Selecting from films with (110) faces by electron affinity

Among 8 films with (110) faces, the aim is an electron affinity of 2.75 eV within 0.07 eV. Candidates are calculated one after another with PBE+D3(BJ) in GPAW 26.7.0. With LDA, the crystal structures had been relaxed prior to the calculations reported here.

From earlier calculations, the band gap of every candidate is already known, as listed below.

```
candidate	crystal structure	film	band gap (eV)
ZnSnP2(110)	I-42d	7.9 Å	0.65
SiS2(110)	I-42d	17.1 Å	2.37
SiO2(110)	C222_1	4.3 Å	5.62
Mg3Cd2O5(110)	–	8 Å, Cd at the surface	0.92
BeSe(110)	zinc blende	9.0 Å	4.22
GaSb(110)	zinc blende	10.7 Å	0.49
Si2N2O(110)	Cmc2_1	9.3 Å	3.71
MgO(110)	–	8 Å, Mg at the surface	2.84
```

Earlier results for films with (110) faces show that those with a larger band gap mostly have a smaller electron affinity. This guides the choice of candidates. The search begins with SiS2(110), which gives 4.30 eV. The next candidate, SiO2(110), has a larger band gap (5.62 eV), as the last result was too high. It gives 2.72 eV. Since the result falls within the tolerance of the target, this crystal is the answer and the search ends.